We have 11 crystals that contain calcium and want one whose elastic constant C11 is 155.47 GPa, give or take 10.00 GPa. We calculate the elastic constant C11 for one candidate after another with SevenNet-0 in SevenNet. From earlier calculations we already have the mean nearest-neighbour distance of each candidate, and we put them in a table.

```
candidate      structure  mean nearest-neighbour distance (Å)
Ca2ClF3              R3m                                2.382
CaYSbS            P4/mmm                                2.990
CaNb2PbO6         P4/mmm                                2.182
CaYAsS            P4/mmm                                2.870
Ca3GeAs            Pm-3m                                2.988
CaLi5             P6/mmm                                2.981
CaSnS2              R-3m                                2.890
Ba2Ca2Zn3HgO8     P4/mmm                                2.170
CaYPS             P4/mmm                                2.841
BaCaNb2O6         P4/mmm                                2.217
Ca2Hg3Sn            R-3m                                3.184
```

If we look at earlier results for crystals that contain calcium, a larger mean nearest-neighbour distance mostly comes with a lower elastic constant C11. We choose the next candidate with that in mind. We begin with CaYPS and get 125.84 GPa. The result is below the target, so we go for a smaller mean nearest-neighbour distance. With Ca2ClF3, at 2.382 Å, we get 89.09 GPa. With Ca2ClF3, we move further from the target instead of closer. So mean nearest-neighbour distance doesn't decide everything, and we go on. Since we're below the target, we try Ba2Ca2Zn3HgO8, with its smaller mean nearest-neighbour distance of 2.170 Å. It gives 150.91 GPa. That matches what we want, so this crystal is our answer.